# Crystals that contain tellurium screened for a target volume per atom

Which of 10 crystals that contain tellurium has a volume per atom of 32.22 Å³, within 0.20 Å³? The volume per atom is calculated for one candidate at a time, with PBEsol in VASP.

For all candidates, the mean atomic mass is known in advance:

```
candidate          mean atomic mass (u)
PbTe (NiAs type)                    167
BiSbTe3 (C2)                        143
SrPbTe2 (R-3m)                      138
AlAuTe2 (R3m)                       120
Cd3TeS2 (Cmc2_1)                     88
CdPb2Te2S (P-3m1)                   136
Hg4TeSeS2 (Pmm2)                    134
SnPbTeSe (P2/m)                     133
RbAsTe2 (P4/mbm)                    104
Ge2Pb3Te5 (R-3m)                    140
```

Since earlier results for crystals that contain tellurium show that a higher mean atomic mass mostly comes with a larger volume per atom, the candidates are chosen with this in mind.

The first candidate is Cd3TeS2, and its volume per atom comes out as 27.59 Å³. Too low. We move to a higher mean atomic mass and take SnPbTeSe, whose mean atomic mass is 133 u. The result is 29.73 Å³. This is too low, so a crystal with a higher mean atomic mass is chosen next: BiSbTe3, with a mean atomic mass of 143 u. It gives 32.32 Å³. Since this is within the tolerance, this crystal is the one that was looked for.